Finding the biaxial strain in the (001) plane that gives YAl3O6 (C2/m) a chosen minimum direct gap

The aim is to find the biaxial strain in the (001) plane at which YAl3O6 (C2/m) has a minimum direct gap of 6.719 eV, within 0.020 eV. The runs use HSE06@PBE in GPAW. All structures were first relaxed with r2SCAN. The values were then calculated on these structures. The possible settings are -3.6, -2.4, -1.2 and 0 %. Values between them were not calculated.

At -1.2 %, the first result is 6.525 eV.

The result is too low. A second run at -3.6 % shows the direction. It gives 6.710 eV.

The value is within the tolerance of the target, so the search stopped.